The question is at which pressure the maximum atomic spin moment of ZnFeCoSi (F-43m) reaches 2.47 μB, within 0.01 μB. We answer it with BLYP calculations in VASP 6.6.1. The settings we can actually compute are 0, 3, 6 and 9 GPa, and no others.

The first calculation is at 0 GPa, and it gives 2.52 μB. The first run used an end of the available range and gave a value above the target. Only settings on one side remain, so 3 GPa is run next. It gives 2.47 μB. That is inside the tolerance. No further runs are needed.